## Finding the pressure that gives Sn2SeS3 (P3m1) a chosen band gap

We want to find the pressure at which the band gap of Sn2SeS3 (P3m1) comes to 0.477 eV, to within 0.010 eV, and use optB88-vdW calculations in CP2K 2026.2 for this purpose. Runs exist for 0, 1, 2 and 4 GPa and for no other settings, so the question has to be answered on this grid.

We start at 1 GPa and obtain 0.548 eV. Too high, then. To learn which way to go, a second run is made at 0 GPa, and it gives 0.597 eV. A straight line through the last two runs reaches the target at about 2.4 GPa. The nearest setting available is 2 GPa, which gives 0.483 eV. This meets the target. The setting sought is 2 GPa, with 0.483 eV, found after three runs.